The biaxial strain in the (001) plane required for a chosen phonon-limited electron mobility at 300 K normal to the strained plane in ZnTe (zinc blende)

At which biaxial strain in the (001) plane does the phonon-limited electron mobility at 300 K normal to the strained plane of ZnTe (zinc blende) come to 1419.84 cm²/(V s), to within 2.00 cm²/(V s)? We answer this question with PBEsol calculations in Quantum ESPRESSO. The mobility also draws on other calculations: HSE06 bands from VASP, and GGA electron–phonon couplings from Quantum ESPRESSO. Only the settings -0.8, 0, +0.8 and +1.6 % may be used for runs. Intermediate values are not accessible.

We begin at +1.6 %, which yields 1401.75 cm²/(V s). The first run was placed at one end of the range of settings, and its result came out too low. Only settings on one side are left to try, so the search moves to +0.8 %, which gives 1420.92 cm²/(V s).

The result is within the tolerance, so the target of 1419.84 cm²/(V s) is met and no further runs are needed. For reference, interpolation between the runs gives about +0.845 % as the setting for exactly 1419.84 cm²/(V s).